Take MgZn2CdSe4 (Cm). Which share of Se replaced by S gives it a density of 4.200 g/cm³, to within 0.050 g/cm³? We'll find out by running PET-OMat-S in UPET. Runs are possible at 0, 25, 50, 75 and 100 %. That's the full list.

Let's begin at 75 %. We get 3.956 g/cm³. We're below the target. Which way to move? One run can't say. So we try 50 %, and get 4.212 g/cm³. That is inside the tolerance. We end the search after two runs.